Selecting among crystals of three elements by effective electron mass

Which of 14 crystals of three elements has an effective electron mass of 0.80 mₑ, within 0.03 mₑ? To answer this, the effective electron mass is calculated for one candidate at a time with PBEsol in Quantum ESPRESSO.

The following table lists the minimum direct gap of the candidates, drawn from calculations carried out earlier.

| candidate | minimum direct gap (eV) |
|---|---|
| MgAs2O6 (P4_2/mnm) | 0.74 |
| Zn5Cd2Se7 (R3m) | 0.71 |
| Al6P5N (P31m) | 1.55 |
| Al4As3P (Pmm2) | 1.29 |
| Mg4Cd3O7 (Imm2) | 1.17 |
| Al2SnO5 (Pnma) | 2.58 |
| SrCa2Te3 (P-3m1) | 2.35 |
| Hf2Si3C5 (P3m1) | 1.24 |
| Rb2SiF6 (Fm-3m) | 7.25 |
| SrCO3 (Pnma) | 4.40 |
| Al6GaSb7 (I-4m2) | 0.91 |
| Ge2OF5 (C2/m) | 3.73 |
| SrSiO3 (cubic perovskite) | 3.70 |
| K5NaSe3 (P-62m) | 1.16 |

Earlier results for crystals of three elements show that those with a larger minimum direct gap mostly have a larger effective electron mass. This trend, which holds for crystals of three elements, guides the choice of candidates. For Zn5Cd2Se7, the first candidate, the effective electron mass comes out at 0.08 mₑ. The value is too low. A crystal with a larger minimum direct gap is taken next, SrCO3 (4.40 eV), and gives 1.01 mₑ. A linear estimate from the last two results places the target at a minimum direct gap of about 3.57 eV. The nearest remaining candidate is SrSiO3, at 3.70 eV, which yields 0.33 mₑ. A linear estimate based on the last two results puts the required minimum direct gap at about 4.18 eV. The nearest candidate left is Ge2OF5, with 3.73 eV, and the calculation gives 0.56 mₑ. Summary of the unsuccessful search: according to the rule used and the results to date, the required minimum direct gap lies between 3.73 eV and 4.40 eV. No candidate left untried falls in that range. Closest value: 1.01 mₑ, obtained for SrCO3.